### Screening crystals of three elements by band gap

Task: which of 9 crystals of three elements has a band gap of 3.708 eV, within 0.070 eV? We calculate the band gap with LDA in GPAW 26.7.0, one candidate at a time. The structures used here come from an earlier relaxation with PBE, which is another method. The table below lists the known mean atomic mass of each candidate.

| candidate | structure | mean atomic mass (u) |
|---|---|---|
| Ta2NbB2 | P4/mbm | 95.29 |
| AlAsO4 | P3_121 | 27.65 |
| Ge2TeSe | R-3m | 87.96 |
| Ga2FeAg | Amm2 | 75.79 |
| InAgAu3 | P3m1 | 162.72 |
| B3SbP2 | P3m1 | 36.02 |
| CdAs2O6 | P-31m | 39.81 |
| W2MoSi6 | C2/m | 70.24 |
| InAlN2 | R-3m | 42.45 |

This rule holds for crystals of three elements in earlier results: if the mean atomic mass is higher, the band gap is mostly smaller. It guides the search.

We start with Ta2NbB2. Its band gap comes out as 0.000 eV.

Too low. We move to a lower mean atomic mass and choose AlAsO4, whose mean atomic mass is 27.65 u. The result is 3.756 eV.

This value is close enough to 3.708 eV. We have found our crystal.